Among 11 crystals that contain tin, one with a bulk modulus of 167 GPa, within 7 GPa, is sought. Calculations use SevenNet-0+D3(BJ) in SevenNet, for one candidate at a time. For each candidate, the formation energy is known from earlier work. The table collects these results.

| candidate | structure | formation energy (eV/atom) |
|---|---|---|
| Ti2SiSnO8 | Cmm2 | -2.62 |
| Hf2SiSnO8 | Cmm2 | -2.86 |
| Ca2HfSnO6 | C2/m | -2.96 |
| Sn3Se4S2 | Cm | -0.45 |
| Zr2SiSnO8 | Cmm2 | -2.73 |
| ZnSnO3 | C2/m | -1.64 |
| MgSn5O6 | P4mm | -1.53 |
| Zr2SnPbO8 | Cmm2 | -2.34 |
| Sr2SnPbO6 | C2/m | -2.11 |
| Sn2Se3S | C2/m | -0.45 |
| TiNiSn | half-Heusler | -0.58 |

In earlier results for crystals that contain tin, the formation energy and the bulk modulus mostly move in opposite directions. A higher formation energy thus points to a lower bulk modulus. This guides the choice. We start with Sr2SnPbO6. The calculated bulk modulus is 127 GPa. Since the result is too low, Ti2SiSnO8 comes next. Its formation energy of -2.62 eV/atom is lower. The calculation gives 222 GPa. A linear estimate from the last two results points to a formation energy near -2.32 eV/atom. The closest remaining candidate is Zr2SnPbO8 (-2.34 eV/atom). Its result is 170 GPa. This is the crystal that was sought.